# Adjusting the pressure to set the lattice parameter a of Ce2AlRuO6 (P4/mmm)

We determine, through calculations with PET-OMat-S in UPET, the pressure at which the lattice parameter a of Ce2AlRuO6 (P4/mmm) equals 5.4354 Å within 0.0050 Å. Because the runs could be performed only at 0, 2.5, 5 and 10 GPa, the search for the wanted value is restricted to these settings.

The search opens with a run at 0 GPa, which gives 5.4859 Å. The value so far was too high. Because pressure usually shortens the lattice parameters, the next run used 2.5 GPa, which gave 5.4600 Å. A straight line through the last two runs reaches the target at about 4.9 GPa. The nearest available setting is 5 GPa, which gives 5.4356 Å. The search ends at 5 GPa, where the result of 5.4356 Å meets the target of 5.4354 Å, after three runs.